We look for the strain along [001] under uniaxial stress at which the transverse strain of Ni3PdSi4 (Pm) reaches -0.81 %, within 0.08 %, using PET-OMat-S in UPET. The available settings are -2, -1, +1 and +2 %, and runs are limited to these.

First, at +1 %: -0.41 %. The value so far is too high. Since a crystal that is stretched in one direction usually shrinks across it, the next run uses +2 %, which gives -0.79 %. This lies within the tolerance of the target, so the search ends after two runs.